# Finding the biaxial strain in the (0001) plane that gives Bi8Te9 (R-3m) a wanted volume per atom

At which biaxial strain in the (0001) plane does the volume per atom of Bi8Te9 (R-3m) reach 34.37 Å³, within 0.03 Å³? This is answered with PBE+D4 calculations in CP2K. The available settings are 0, +0.75, +1.5 and +2.25 %. Runs at other values are not possible.

Run 1 is at 0 %. It gives 34.15 Å³. Current value: too low. Because stretching a crystal usually gives it more volume, the search moves toward +0.75 %. Result: 34.38 Å³. With this, the target 34.37 Å³ is met within the tolerance. The search is complete. For exactly 34.37 Å³, interpolation between the runs suggests a setting of about +0.717 %.